Search over biaxial strain in the (001) plane for a target minimum direct gap of SiO2 (C2)

The question is which biaxial strain in the (001) plane brings the minimum direct gap of SiO2 (C2) to 6.39 eV within 0.01 eV. It is answered by runs with WC in SIESTA. Before these calculations, all crystal structures had been relaxed with PBEsol. Runs are possible only at -1.5, 0, +1.5 and +3 %.

The search begins at +3 %, which gives 6.14 eV. The first run used an end setting. Its result is too low. So the remaining candidates all lie on one side. The run at 0 % comes next. It yields 6.37 eV.

The value moved the right way but is still short of the target. Going on to -1.5 % gives 6.40 eV. This is within the tolerance of the target. The search ends with three runs in total.